Adjusting the share of As replaced by P to reach a set density in CaAgAs (P-62m)

The share of As replaced by P at which the density of CaAgAs (P-62m) attains 5.42 g/cm³, within 0.04 g/cm³, was located by means of SevenNet-0 calculations in SevenNet 0.13.0. Runs are available at 0, 33.3, 66.7 and 100 % and at no other settings.

An initial calculation at 0 % returned 5.62 g/cm³.
An extreme setting was used for the first run, and its value exceeded the target. The remaining candidates therefore all lay to one side of it. Moving to 33.3 % gave 5.41 g/cm³.
The result is within the tolerance, and no further runs were needed. In total the search took two runs.